Among 11 crystals of space group C2, a crystal is sought whose band gap is 2.52 eV, within 0.10 eV. Each candidate is calculated in turn with PBE, using CP2K. The mean nearest-neighbour distance of every candidate is known from previous calculations and is tabulated as follows.

```
candidate,mean nearest-neighbour distance (Å)
Zr2TeS3,2.48
HfTiO4,1.94
TiNbSi2Ge2,2.61
TaSi5Ge6,2.45
SiGeSn2O8,1.75
MgZn4CdO6,2.02
In3Ag7,2.95
Mg2WMoO8,1.86
W2MoSiGe5,2.64
Ti2SiGe3,2.62
LaScSi2O7,1.75
```

Previous calculations on crystals of space group C2 show a tendency for the band gap to be smaller when the mean nearest-neighbour distance is larger, and this informs the selection.

The first candidate is In3Ag7, whose band gap comes out as 0.00 eV. As the value is below the target, Zr2TeS3 is tried next, having a smaller mean nearest-neighbour distance (2.48 Å). It yields 1.18 eV. A linear estimate places the target at a mean nearest-neighbour distance of about 1.95 Å. Among the remaining candidates, HfTiO4 is nearest with 1.94 Å, and its result is 2.51 eV. The crystal therefore meets the requirement, and the search stops after three runs.